Calculations with PET-OMat-S in UPET were used to determine the biaxial strain in the (0001) plane at which the strain normal to the plane of SiC (R3m) reaches 0.152 %, within 0.020 %. No settings other than -1, -0.5, +0.5 and +1 % were considered in the calculations.

First, a run at -0.5 % is performed, giving 0.098 %. The next run used -1 %, which gave 0.202 %. This setting was chosen on the side indicated by physics, since a crystal that is stretched in a plane usually gets thinner across it and the preceding value was too low. Although 0.152 % is bracketed by the results for -1 % and -0.5 %, which are neighbouring settings, neither result is close enough to it. No finer setting is available. The best result is 0.202 %, for -1 %, and linear interpolation puts the target at about -0.76 %.